## Adjusting number of layers to obtain a given minimum direct gap for WMoS4 (C2/m)

At which number of layers does the minimum direct gap of WMoS4 (C2/m) reach 1.780 eV, within 0.010 eV? Calculations with PBE+D3(BJ) in GPAW are used to answer this. Calculations are available at 1, 2, 3 and 4 layers and at no other settings.

Starting at 2 layers gives a value of 1.647 eV.

With only one value, and that one below the target, the direction of the next step is not yet known. A run at 1 layer is therefore added, giving 1.780 eV.

The target of 1.780 eV is thereby met within the tolerance, after two runs in all.